The share of Ga replaced by In at which the mean nearest-neighbour distance of Ga6Sb5As (Cm) reaches 2.699 Å within 0.020 Å is sought. It is determined by r2SCAN calculations with VASP. Results can be obtained at 0, 16.7, 50, 83.3 and 100 % and at no intermediate or additional settings.

Starting at 83.3 %, the result is 2.734 Å.
Since the result is too high and one run does not show the direction, 50 % is tried next. The result is 2.648 Å.
The target of 2.699 Å is bracketed by the adjacent settings 50 % and 83.3 %, neither of which is close enough. The best available result is therefore 2.734 Å, from 83.3 %. A straight line between the two results reaches 2.699 Å at approximately 70 %.